## Locating a wanted transverse speed of sound among crystals of space group P3m1

One candidate at a time, PBEsol calculations in GPAW give the transverse speed of sound of 11 crystals of space group P3m1, with the aim of reaching 1.72 km/s within 0.08 km/s.

The candidates are listed below together with their known mean atomic masses.

```
candidate   mean atomic mass (u)
AlTlAsP                     84.3
MgZnCdSe3                   73.2
MgZnCd2Te4                 103.1
SrAlGeH                     47.1
TaWSiC                     101.2
YAlO3                       32.8
Al2CS                       24.5
AlNiRu                      62.2
MgZnHgTe3                  112.2
TiWN                        81.9
AlNiCu                      49.7
```

Since earlier results for crystals of space group P3m1 show that those with a higher mean atomic mass mostly have a lower transverse speed of sound, the mean atomic mass of each candidate offered a guide to where its transverse speed of sound would lie. The search starts with AlNiRu, which gives a transverse speed of sound of 3.40 km/s. The result lies above the target. The next candidate therefore has a higher mean atomic mass: MgZnHgTe3, at 112.2 u, which gives 1.60 km/s. The last two results, joined by a straight line, point to a mean atomic mass of about 108.9 u. Running MgZnCd2Te4 (103.1 u), the nearest remaining, gives 1.67 km/s. This crystal is the one that was looked for, and the search ends after three runs.